# A search among crystals that contain selenium for a prescribed mean nearest-neighbour distance

Which of 13 crystals that contain selenium has a mean nearest-neighbour distance of 1.94 Å (tolerance 0.02 Å)? Candidates are evaluated sequentially with r2SCAN in VASP 6.6.1. Prior values of mean atomic mass for every candidate are given in the table below.

```
candidate	structure	mean atomic mass (u)
Zn2TeSe	Pmn2_1	84.33
InPbSe2	P4/mmm	119.99
TiSn3TeSe3S4	Cm	74.73
MgHgSe2	P-4m2	95.71
In2TeSe	Fmmm	109.05
HgPbSe2	I4/mcm	141.43
Pb2TeSe	R3m	155.24
ZnHg2Se3	I-4m2	117.25
B2Se3	P3_121	51.71
Zr3HfSe8	C222	90.33
LiAsSe2	P4/mmm	59.95
Hg2PbTe2Se	Cm	157.09
BeCd5Se3S3	P3m1	75.35
```

Among crystals that contain selenium, previous calculations indicate that those with a higher mean atomic mass mostly have a larger mean nearest-neighbour distance, which is used to select the next candidate.

1. The first candidate, Pb2TeSe, gives a mean nearest-neighbour distance of 2.94 Å.
2. The next candidate, B2Se3, has a lower mean atomic mass of 51.71 u, chosen because the last result was too high. Its result is 1.94 Å.

With this result, the crystal matching the target of 1.94 Å is found.